For NiAg2Sn (Pmmn), the pressure is sought at which the lattice parameter b comes to 5.4781 Å, with a tolerance of 0.0100 Å. The runs are SevenNet-0 calculations performed in SevenNet. The set of settings at which runs are possible is limited to 0, 5, 10 and 20 GPa.

The initial run is made at 0 GPa and yields 5.6706 Å. The current value is too high. It is known that pressure usually shortens the lattice parameters. The search therefore moves to 10 GPa, which yields 5.4837 Å. The target, 5.4781 Å, is thus reached within the tolerance after two runs.